**Screening crystals of space group C2/m for a chosen effective electron mass**

Out of 8 crystals of space group C2/m, we want the one with an effective electron mass of 0.359 mₑ, within 0.010 mₑ. Candidates are calculated in turn with optB88-vdW, using SIESTA. The crystal structures were relaxed beforehand with r2SCAN, a different method from the one used here.

Earlier calculations provide the band gap for every candidate, listed in the following table.

| candidate | band gap (eV) |
|---|---|
| Sc2Ga2InN5 | 1.9 |
| YScGaN3 | 0.7 |
| Y2Sc2InN5 | 0.8 |
| YScInN3 | 0.9 |
| Y6Sc4GaInN12 | 0.5 |
| Y6ScInN8 | 0.5 |
| Sc2Al2InN5 | 1.8 |
| YScAlN3 | 0.4 |

Earlier results for crystals of space group C2/m show that those with a larger band gap mostly have a larger effective electron mass. We use this to choose the next candidate.

We start with Y6ScInN8: 0.273 mₑ. That is too low, so the next pick has a larger band gap: YScInN3, at 0.9 eV. It gives 0.385 mₑ. A linear estimate through the last two points suggests a band gap near 0.8 eV. Y2Sc2InN5, with 0.8 eV, is the nearest candidate left, and it gives 0.362 mₑ. So this crystal is the one we were looking for.